Finding the right pressure for a chosen volume per atom in HgTe (rock salt)

At what pressure does the volume per atom of HgTe (rock salt) reach 26.04 Å³, to within 0.08 Å³? Calculations with WC in GPAW 26.7.0 answer the question. Any answer has to come from a short list, since runs are available at 0, 1, 2, 3 and 4 GPa and nowhere in between.

The opening run is made at 2 GPa and returns 26.39 Å³.

Because pressure lowers the volume per atom, a value that is too high points towards 4 GPa. Running that setting yields 25.69 Å³.

The linear estimate from the two latest runs is about 3.0 GPa. Running at 3 GPa, the nearest possible setting, gives 26.02 Å³.

That is within the tolerance, so the search stops here.